Bulk modulus of LuVO4 (I4_1/amd) as a function of pressure

We look for the pressure that brings the bulk modulus of LuVO4 (I4_1/amd) to 146.4 GPa. A deviation of 2.0 GPa is allowed. The method is PBEsol, in VASP. The choice of setting is limited to 0, 3, 6 and 9 GPa.

First run: 3 GPa. Result: 162.4 GPa. Too high, and one run gives no direction. A second run follows at 9 GPa. It gives 190.2 GPa. A linear estimate from the last two runs gives about −0.5 GPa. The closest setting we can use is 0 GPa. The result is 147.2 GPa. The result is close enough to 146.4 GPa. The search ends after three runs.